# Search over share of S replaced by Te for a target lattice parameter a in PbS (rock salt)

We look for the share of S replaced by Te that gives PbS (rock salt) a lattice parameter a of 6.3044 Å, to within 0.0300 Å, using PET-OMat-S in UPET 0.3.1. We can run the calculations only at 0, 25, 50, 75 and 100 %.

The run at 75 % gives 6.4521 Å. That is too high, and one run does not show which way to go. A second run at 50 % gives 6.3190 Å. The result falls within the tolerance, and the search ends.